Biaxial strain in the (001) plane as a control on the volume per atom of CsPbI3 (Cmcm)

At which biaxial strain in the (001) plane would the volume per atom of CsPbI3 (Cmcm) come to 47.679 Å³, within 0.100 Å³? We answered this with r2SCAN runs in VASP. The search was limited to the settings for which runs were possible, namely -0.8, 0, +0.8 and +1.6 %.

We started at +0.8 %, which gave 47.498 Å³.
So far the value had been too low. As stretching a crystal usually gives it more volume, the search continued at +1.6 %, where the result was 47.982 Å³.
The target of 47.679 Å³ fell between the results of two adjacent settings, +0.8 % and +1.6 %. Neither was within the tolerance, so the search found no setting. The closest result, 47.498 Å³, came from +0.8 %. A linear estimate placed the target near +1.10 %.